**Selecting a crystal by volume per atom among crystals of space group I-42m**

Among 15 crystals of space group I-42m, a crystal with a volume per atom of 15.994 Å³, within 0.600 Å³, is sought. Each volume per atom comes from a PBE calculation in VASP, done one candidate after another.

For every candidate, the mean atomic mass is known in advance:

```
candidate,mean atomic mass (u)
Au3AsSe4,123
ZnAu2GeS4,83
CaTa2PbO6,71
LaSc2TiO6,37
TbTl2Ni4Si4,83
ZnAg2SiS4,55
Si3Ge4Sn,62
In2CdSe4,94
NaScZr2O6,35
Hf3NbO8,63
NaScTi2O6,26
KNbAg2S4,59
HoIn6Fe4,98
AlFe6AsN2,46
KAg2AsO4,49
```

In earlier results for crystals of space group I-42m, crystals with a higher mean atomic mass mostly show a larger volume per atom, and the candidates are chosen accordingly.

For the first candidate, LaSc2TiO6, the result is 12.398 Å³. Too low. Next comes KAg2AsO4, whose mean atomic mass is higher at 49 u, and it gives 16.171 Å³. With the target of 15.994 Å³ met within the tolerance, this crystal is the one that was looked for.